For a set of 10 point defects in crystals that contain lanthanum, the task is to find one with a substitution energy of 5.7 eV, within 0.2 eV. Candidates are calculated one by one with HSE06 in the unnamed code. The table below lists the change in volume per atom of every candidate, taken from earlier calculations.

```json
[
  {"candidate": "La2CuO4", "crystal structure": "I4/mmm", "defect": "Se-doped, cell of 35 atoms", "change in volume (%)": 4.40},
  {"candidate": "La2MgGeO6", "crystal structure": "R-3", "defect": "Si-doped, cell of 40 atoms", "change in volume (%)": -1.45},
  {"candidate": "LaGa2PtIr", "crystal structure": "Cmme", "defect": "Ge-doped, cell of 30 atoms", "change in volume (%)": -0.22},
  {"candidate": "LaAsO4", "crystal structure": "I4_1/a", "defect": "Ge-doped, cell of 24 atoms", "change in volume (%)": 0.81},
  {"candidate": "La3SnO3", "crystal structure": "C2/m", "defect": "As-doped, cell of 28 atoms", "change in volume (%)": 3.68},
  {"candidate": "LiLa2FeO6", "crystal structure": "R-3", "defect": "Ru-doped, cell of 40 atoms", "change in volume (%)": 1.93},
  {"candidate": "BaLa2PdO5", "crystal structure": "P4/mbm", "defect": "In-doped, cell of 36 atoms", "change in volume (%)": 2.28},
  {"candidate": "La2O3", "crystal structure": "P-3m1", "defect": "Eu-doped, cell of 45 atoms", "change in volume (%)": -0.69},
  {"candidate": "LaCO", "crystal structure": "C2/m", "defect": "P-doped, cell of 24 atoms", "change in volume (%)": 2.42},
  {"candidate": "La2MgZn3Al4", "crystal structure": "P-4m2", "defect": "Ga-doped, cell of 30 atoms", "change in volume (%)": -0.05}
]
```

Earlier results for point defects in crystals that contain lanthanum show that those with a larger change in volume per atom mostly have a higher substitution energy. This was used to guide the choice of the next candidate. For the first candidate, As-doped La3SnO3, the result is 4.2 eV. The value lies below the target. The next candidate, Se-doped La2CuO4, has a larger change in volume per atom of 4.40 % and gives 5.7 eV. The search stopped here, since this crystal gives the required value within the tolerance.